**Going through crystals of space group Imm2 to hit a chosen density of states near the Fermi level**

Which of these 12 crystals of space group Imm2 has a density of states near the Fermi level of 0.66 states/eV per atom, within 0.01 states/eV per atom? We find out by calculating density of states near the Fermi level for one candidate after another with PBEsol in SIESTA 5.4.2. From earlier calculations we already know the volume per atom for every candidate. The table lists them.

```
candidate    volume per atom (Å³)
KYNiO3                     12.684
Hf2CoPt2Si4                16.641
Hf2CoPd2Si4                16.482
Cu2GeSe3                   22.015
NbCd2C2                    18.568
TiTaN2                     10.147
Al3WN2                     11.371
GePb8C                     34.422
NiSi2P3                    17.270
Ta3WN2                     12.715
VCrP2                      12.476
Hg2SnTeSe2                 25.399
```

In crystals of space group Imm2, the trend from earlier results is that the density of states near the Fermi level is mostly lower where the volume per atom is larger. We'll let that guide the choice.

1. The first candidate is KYNiO3, which gives 0.28 states/eV per atom.
2. Since the result is below the target, we pick Al3WN2 with its smaller volume per atom of 11.371 Å³. That gives 0.44 states/eV per atom.
3. This is too low. A crystal with a smaller volume per atom is next. This is TiTaN2, with a volume per atom of 10.147 Å³. It gives 0.65 states/eV per atom.

That's within the tolerance of the target, so we have found our crystal.